SnSiO4 (Pmma): finding the pressure that gives a chosen change in volume per atom

I looked for the pressure at which SnSiO4 (Pmma) has a change in volume per atom of -1.348 %, allowing 0.200 % either way, and used r2SCAN in VASP for every run. The settings are limited to 1.5, 3, 4.5 and 6 GPa, so any run has to use one of them.

The search began at 6 GPa, with a result of -4.715 %. The first run, made at the limit of the available settings, produced a value that was too low. All remaining candidates therefore lay on one side of it, and of these I took 3 GPa, which gave -2.465 %. A straight line through the last two runs reaches the target at about 1.5 GPa. The nearest setting available is 1.5 GPa, and it gave -1.277 %. Since this lies within the tolerance, no further runs were needed. The search took three runs in total.